We want the strain along [0001] under uniaxial stress at which Hg3Te2Se (P3m1) has a mean nearest-neighbour distance of 2.7861 Å, to within 0.0006 Å. To find it we run optB88-vdW in VASP at several settings. Only -3.6, -2.4, -1.2 and 0 % are available as settings for a run.

At 0 % the result is 2.7902 Å.

Our last value was too high, and since stretching a crystal usually moves its atoms apart, we know where to look next. The run at −2.4 % gives 2.7825 Å.

Fitting a straight line to the last two runs gives an estimate of about −1.3 %. We take −1.2 %, as close as we can get, and obtain 2.7863 Å.

This is close enough to the target of 2.7861 Å, and the search stops after three runs.

To keep the record complete, every run described above appears in the table below, earliest first.

```
strain (%)  mean nearest-neighbour distance (Å)
0                                        2.7902
−2.4                                     2.7825
−1.2                                     2.7863
```